Our question: at what pressure does the lattice parameter a of Ta2Co3Mo3 (Amm2) reach 4.3336 Å, within 0.0030 Å? We answer it with PBE calculations in VASP. Keep in mind that we cannot pick any setting we like. Runs exist for 0, 3, 6 and 9 GPa and nothing else.

We begin with a run at 0 GPa. It returns 4.3837 Å. Physics tells us that pressure usually shortens the lattice parameters. The value is too high, so we step to 6 GPa. The result is 4.3489 Å. From a straight line through the last two results, we expect the target near 8.6 GPa. The nearest setting on offer is 9 GPa. There we get 4.3327 Å. That meets the tolerance. No further runs are needed.

Below, each run appears once, in the order in which it was made.

```
pressure (GPa)   a (Å)
0               4.3837
6               4.3489
9               4.3327
```